Which of 13 crystals of space group C2/m has a Young's modulus of 281 GPa, within 6 GPa? We calculate the Young's modulus of one candidate at a time with SevenNet-0+D3(BJ) in SevenNet.

Earlier calculations already give the mean nearest-neighbour distance of each candidate, listed below.

| candidate | mean nearest-neighbour distance (Å) |
|---|---|
| HfTi2SiO8 | 1.869 |
| Bi4Se3S3 | 2.814 |
| ScInO3 | 2.059 |
| ZnCdBr4 | 2.669 |
| Sn3Se2S4 | 2.607 |
| AlGaCu2O4 | 1.887 |
| La2YCu3O6 | 1.955 |
| ScAlO3 | 1.833 |
| Sb4Te3S3 | 2.786 |
| ScGaO3 | 1.897 |
| LaY5Nb2O14 | 2.109 |
| LiLa4GaO8 | 2.132 |
| HfNbO4 | 1.977 |

The search draws on a trend in earlier results for crystals of space group C2/m. Those with a larger mean nearest-neighbour distance mostly show a lower Young's modulus.

We begin with LiLa4GaO8, which gives 150 GPa. Too low. We turn to HfTi2SiO8, whose mean nearest-neighbour distance is smaller at 1.869 Å, and obtain 277 GPa. The result meets the target of 281 GPa, so this crystal is the answer.